### Finding a crystal with a chosen minimum optical phonon frequency among crystals of space group P3m1

Among 11 crystals of space group P3m1, which one reaches a minimum optical phonon frequency of 24.18 cm⁻¹, within 4.00 cm⁻¹? We calculate the minimum optical phonon frequency with optB88-vdW in CP2K, candidate by candidate. The candidates and their known mean atomic mass:

<table>
<tr><th>candidate</th><th>mean atomic mass (u)</th></tr>
<tr><td>ScInN2</td><td>47</td></tr>
<tr><td>W2TeSe3</td><td>122</td></tr>
<tr><td>HgCdSe2</td><td>118</td></tr>
<tr><td>WTeS</td><td>114</td></tr>
<tr><td>ZnPbSe2</td><td>108</td></tr>
<tr><td>AlGaInSb3</td><td>96</td></tr>
<tr><td>Pt2TeSe2S</td><td>118</td></tr>
<tr><td>ZnCdAsCl</td><td>72</td></tr>
<tr><td>GeTeSe</td><td>93</td></tr>
<tr><td>HfTeS</td><td>113</td></tr>
<tr><td>ZrHfCN</td><td>74</td></tr>
</table>

Earlier results on crystals of space group P3m1 help here. Where the mean atomic mass is higher, the minimum optical phonon frequency is mostly lower. The next candidate is chosen on this basis.

First candidate: AlGaInSb3, with a minimum optical phonon frequency of 37.29 cm⁻¹.

The result is too high. ZnPbSe2 has a higher mean atomic mass, namely 108 u. It comes out at 46.30 cm⁻¹.

The result for ZnPbSe2 moved away from the target, against the rule of thumb. So the mean atomic mass is not all that counts. The search continues. We are above the target. We pick a crystal with a higher mean atomic mass. That is W2TeSe3, with 122 u, and it gives 22.43 cm⁻¹.

That crystal meets the target of 24.18 cm⁻¹. The search ends after three runs.